The question here is which of 10 crystals that contain zirconium has a bulk modulus of 141.8 GPa, within 4.0 GPa. The bulk modulus is calculated for one candidate at a time with PET-MAD-S 1.6 in UPET.

Listed in the following table is the mean nearest-neighbour distance of each candidate, as obtained in earlier calculations.

| candidate | mean nearest-neighbour distance (Å) |
|---|---|
| ZrTi7N4 (Amm2) | 2.07 |
| Zr2CN (P4/mmm) | 2.33 |
| Zr4CdGeC2 (P-6m2) | 2.49 |
| Zr3NbB8 (P6/mmm) | 2.05 |
| ZrTa3C4 (Pmmm) | 2.24 |
| Zr4PdPt3Ge4 (P-43m) | 2.67 |
| ZrHfN2 (P3m1) | 2.27 |
| Zr3HfSi4 (Pm) | 2.58 |
| ZrHf5N6 (P-62m) | 2.26 |
| Zr2RuC (P6_3/mmc) | 2.44 |

As earlier results for crystals that contain zirconium show, those with a larger mean nearest-neighbour distance tend to have a lower bulk modulus, which serves as a guide in choosing candidates.

1. The first candidate is ZrHfN2, with a bulk modulus of 224.7 GPa.
2. Since the value is too high, a crystal with a larger mean nearest-neighbour distance is chosen next. This is Zr4PdPt3Ge4, with 2.67 Å, and it gives 142.1 GPa.

Since the result is close enough to the target of 141.8 GPa, this is the crystal sought, found after two runs.